Which of 16 films that contain nickel has a density of states near the Fermi level of 1.46 states/eV per atom, within 0.04 states/eV per atom? We calculate the density of states near the Fermi level of one candidate at a time with LDA in Quantum ESPRESSO.

From earlier calculations, the mean nearest-neighbour distance of each candidate is known. The values are as follows.

```
candidate        crystal structure                     film  mean nearest-neighbour distance (Å)
Fe3CoNiPd(010)                Amm2                    7.1 Å                                 2.41
NiO(110)                         –   9 Å, Ni at the surface                                 1.95
NiMo2B2(010)                  Immm                    6.7 Å                                 2.02
Ni2CuPt2Ir(001)                  –  12 Å, Ir at the surface                                 2.50
CoNiSi4(11-20)                R-3m                    5.6 Å                                 2.27
NiRu2(111)                       –  13 Å, Ni at the surface                                 2.53
CoNi2Pd3(100)                 C2/m                    6.4 Å                                 2.49
Ni6Pt(100)                    C2/m                   14.9 Å                                 2.41
TiNi(001)                     Cmcm                   18.4 Å                                 2.47
Fe2Ni(10-10)                     –  10 Å, Fe at the surface                                 2.31
TaAl2Ni(100)                 I-4m2                    7.5 Å                                 2.49
TiNiCu(110)                   I4mm                    8.7 Å                                 2.40
FeNiB2(010)                   Amm2                    5.6 Å                                 1.89
Ni3Mo(100)                    Pmmn                    4.1 Å                                 2.38
ZnNi2O3(110)                     –   9 Å, Zn at the surface                                 2.00
InNi4Sb(11-20)               P-6m2                    8.4 Å                                 2.47
```

In earlier results for films that contain nickel, candidates whose mean nearest-neighbour distance is larger mostly have a density of states near the Fermi level that is higher. This guides which one the search tries. The first candidate is ZnNi2O3(110), and its density of states near the Fermi level comes out at 0.79 states/eV per atom. The result falls short. The next candidate, Ni3Mo(100), has a larger mean nearest-neighbour distance of 2.38 Å and yields 0.80 states/eV per atom. That is too low, so we pick a crystal with a larger mean nearest-neighbour distance: NiRu2(111), with 2.53 Å. It gives 1.47 states/eV per atom. The result meets the target of 1.46 states/eV per atom, so this crystal is the answer.